## Finding the strain along [100] under uniaxial stress that gives AlGa2InAs4 (P-4m2) a chosen minimum direct gap

The question is which strain along [100] under uniaxial stress brings the minimum direct gap of AlGa2InAs4 (P-4m2) to 0.299 eV, within 0.007 eV. Calculations with PBEsol in the unnamed plane-wave code answer it. Runs are possible only at -3.6, -2.4, -1.2 and 0 %.

At -1.2 %, the first result is 0.344 eV. That is too high. The direction is not yet clear, so a second run follows at 0 %. It gives 0.379 eV. The linear estimate from the last two runs is about -2.7 %. The closest setting on offer is -2.4 %. The result is 0.298 eV. This is within the tolerance. The search ends.